For CrW3Mo2N6 (C2/m), the maximum atomic spin moment depends on the biaxial strain in the (001) plane. Runs with PBE in VASP find the biaxial strain in the (001) plane that gives 2.078 μB, within 0.020 μB. Runs are possible only at -1.2, 0, +1.2 and +2.4 %.

First run at 0 %. Result: 1.996 μB.

The result lies below the target. A second run at +1.2 % is needed to find the direction. It gives 2.077 μB. This lies within the tolerance. The search is complete after two runs.